## Tuning the lattice parameter a of LuNbO4 (P-4m2) by pressure

To find the pressure that gives LuNbO4 (P-4m2) a lattice parameter a of 3.4768 Å (within 0.0010 Å), we ran a series of LDA calculations in VASP. For this question, the choice is limited to 0, 1.5, 3, 4.5 and 6 GPa, since those are the only settings at which runs are possible.

Run 1 is at 4.5 GPa and yields 3.4826 Å. The current value is too high, and pressure usually shortens the lattice parameters. This points to 6 GPa as the next setting. The run gives 3.4766 Å. That result is close enough to the target, and the search ends. For reference, interpolating between the runs puts exactly 3.4768 Å at about 5.95 GPa.